**Setting the pressure to get the target lattice parameter c for Zr2Ti2NbN5 (Immm)**

My goal was a lattice parameter c of 15.669 Å for Zr2Ti2NbN5 (Immm), within 0.020 Å, by adjusting the pressure. I did the calculations in SevenNet 0.13.0 at the SevenNet-l3i5 level. Runs are possible only at 0, 4, 8 and 16 GPa.

Starting at 16 GPa, I got a value of 15.373 Å. The value so far was too low. Since pressure usually shortens the lattice parameters, I knew which side to go to, and the next run at 4 GPa gave 15.592 Å. A straight line through the last two runs reaches the target at about -0.2 GPa. The nearest setting I could use was 0 GPa, and it gave 15.675 Å. This meets the target of 15.669 Å within the tolerance, and I ended the search after three runs.